# Finding the pressure that gives MgAg (CsCl type) a chosen density

For MgAg (CsCl type) I look for the pressure at which the density comes to 6.53 g/cm³, within 0.05 g/cm³, using PET-MAD-S 1.6 calculations in UPET. Keep in mind that the only settings I am able to compute are 0, 5, 10 and 15 GPa.

At 0 GPa I obtain 6.11 g/cm³.

The current result is too low. I use the fact that pressure raises the density, so 10 GPa is the natural next step. It gives 6.84 g/cm³.

From a straight line through the two latest points I estimate about 5.8 GPa. So I run at 5 GPa, the nearest setting available, and find 6.52 g/cm³.

This is near enough to 6.53 g/cm³, and the search is finished.